The aim here is to identify, among 13 crystals that contain potassium, a crystal whose shear modulus equals 15 GPa within 3 GPa. Candidates are calculated one after another with r2SCAN in VASP 6.6.1.

The table below lists the volume per atom of each candidate, taken from earlier calculations.

| candidate | structure | volume per atom (Å³) |
|---|---|---|
| K2TaNbO6 | P4/mmm | 12.92 |
| KCl | rock salt | 31.10 |
| KCdF3 | cubic perovskite | 17.02 |
| KLaSn2O6 | P4/mmm | 13.43 |
| CsKCdSe2 | P-4m2 | 35.55 |
| KCaF3 | cubic perovskite | 17.28 |
| KSnSb | P6_3mc | 36.86 |
| K2PdCl4 | P4/mmm | 29.11 |
| KNaSe | half-Heusler | 32.43 |
| KI | CsCl type | 39.55 |
| K2PtCl4 | P4/mmm | 29.01 |
| K5Sr2P3 | I4/mmm | 33.59 |
| KPbCl3 | cubic perovskite | 36.00 |

In earlier results for crystals that contain potassium, the volume per atom and the shear modulus mostly move in opposite directions, those with a larger volume per atom having a lower shear modulus. This serves as a guide to the choice. The search begins with CsKCdSe2, whose shear modulus is calculated to be 8 GPa. This result is too low, so a crystal with a smaller volume per atom is taken next: K5Sr2P3, with a volume per atom of 33.59 Å³. It gives 13 GPa. Accordingly, this is the crystal that was looked for, and no further candidates need be examined.